## Biaxial strain in the (0001) plane as a control of the density in AlCuO2 (P6_3/mmc)

We determine the biaxial strain in the (0001) plane at which the density of AlCuO2 (P6_3/mmc) reaches 5.09 g/cm³, within 0.02 g/cm³, using PBEsol+D3 calculations in SIESTA 5.4.2. Calculations are available only at -1.2, 0, +1.2 and +2.4 %.

At 0 %, the first calculation yields 5.20 g/cm³. It is known that stretching a crystal usually lowers its density. As the result was too high, the search moved to +2.4 % and obtained 4.99 g/cm³. A straight line through the last two runs reaches the target at about +1.3 %. The nearest available setting, +1.2 %, gives 5.09 g/cm³. The result meets the target of 5.09 g/cm³ within the tolerance, ending the search after three runs.